## Picking one of the crystals of four elements by its effective hole mass

The goal is an effective hole mass of 2.20 mₑ, within 0.09 mₑ. The candidates are 13 crystals of four elements. We compute them one by one using HSE06+D3 in VASP 6.6.1. From earlier calculations, we already know the minimum direct gap of each candidate. Here they are.

| candidate | minimum direct gap (eV) |
|---|---|
| HC4IN (P-1) | 2.2 |
| H4SeCN2 (P-42_1m) | 4.7 |
| TiN2O6F2 (P-3m1) | 3.0 |
| TeH5C5N3 (P-1) | 2.1 |
| H4SeCN2 (Pmc2_1) | 4.0 |
| H2SeC4N (P2_1/c) | 3.7 |
| H4CSN2 (P2_1/c) | 5.6 |
| Bi6Te3Se4S2 (P-1) | 1.6 |
| H4CSN2 (P-42_1m) | 5.2 |
| H15C14SO (P-1) | 1.7 |
| TiP2O6F2 (P-3m1) | 4.1 |
| H4CN2O (P-42_1m) | 6.7 |
| FeSn2C6N6 (P-3) | 5.0 |

For crystals of four elements, a larger minimum direct gap mostly goes with a larger effective hole mass. That is what earlier results show. So it guides which candidate we pick.

Take TiP2O6F2 first. It gives 1.83 mₑ.

That is too low. So we want a crystal whose minimum direct gap is larger. We take H4SeCN2 (P-42_1m), with a minimum direct gap of 4.7 eV. It gives 2.23 mₑ.

That is close enough to the target. This crystal is the one, and it took two runs to find.